Goal: one of 11 crystals with the half-Heusler structure with a Debye temperature of 354.3 K, within 10.0 K. Candidates are calculated singly with r2SCAN in VASP.

The mean atomic mass of all candidates is known beforehand. It is given in the following table.

```json
[
  {"candidate": "YNiSb", "mean atomic mass (u)": 89.79},
  {"candidate": "VNiSi", "mean atomic mass (u)": 45.91},
  {"candidate": "YPtSb", "mean atomic mass (u)": 135.25},
  {"candidate": "LuNiP", "mean atomic mass (u)": 88.21},
  {"candidate": "HfNiSn", "mean atomic mass (u)": 118.63},
  {"candidate": "NbFeP", "mean atomic mass (u)": 59.91},
  {"candidate": "YCdPd", "mean atomic mass (u)": 102.58},
  {"candidate": "SnNF", "mean atomic mass (u)": 50.57},
  {"candidate": "InNiBi", "mean atomic mass (u)": 127.50},
  {"candidate": "ScNiP", "mean atomic mass (u)": 44.87},
  {"candidate": "TiNiSn", "mean atomic mass (u)": 75.09}
]
```

For crystals with the half-Heusler structure, earlier results link a higher mean atomic mass to a lower value of Debye temperature in most cases. I pick candidates with this in mind. For YPtSb, the first candidate, the Debye temperature comes out as 273.1 K. That is too low, so I take a crystal with a lower mean atomic mass next: HfNiSn, whose mean atomic mass is 118.63 u. It gives 356.3 K. This is the crystal I was looking for, so the search ends here.